A search over the thickness of a film with (0001) faces for a target band gap in CdSnO3 (R-3)

For CdSnO3 (R-3), the task is to find the thickness of a film with (0001) faces at which the band gap comes to 1.313 eV, give or take 0.040 eV. The runs were done with PBE in SIESTA 5.4.2. The crystal structures themselves had been relaxed beforehand with a different method, PBEsol. Keep in mind that we can only run the calculations at 5, 10, 15 and 20 Å, so the answer has to be one of those settings.

The first run, at 15 Å, gives 1.457 eV.

That lies above the target, and from one run there is no way to know the right direction. So I checked 5 Å, and it gives 2.043 eV.

Moving this way made things worse. Going back to the other side, at 20 Å, gives 1.340 eV.

That is close enough to 1.313 eV, so no further runs were needed.